The aim of this search is to find the biaxial strain in the (100) plane at which the volume per atom of SiGe3 (P-4m2) reaches 21.4 Å³, within 0.1 Å³. Each setting is checked by a calculation with PBEsol in the unnamed plane-wave code. Calculations are limited to a fixed set of settings, namely -3, -2, -1 and 0 %.

The search begins at 0 %, where the calculation gives 22.0 Å³. It is known that stretching a crystal usually gives it more volume. With the value so far too high, the workflow continues on the side this indicates and calculates −1 %, which yields 21.7 Å³. From the last two points, a linear estimate places the target at roughly −2.0 %. The run at −2 %, the closest setting on offer, returns 21.4 Å³. Since the result falls inside the tolerance, the search is complete after three runs.

Taken together, the runs described in this section are summarised below in the order in which they were made.

```
strain (%)  volume per atom (Å³)
0                           22.0
−1                          21.7
−2                          21.4
```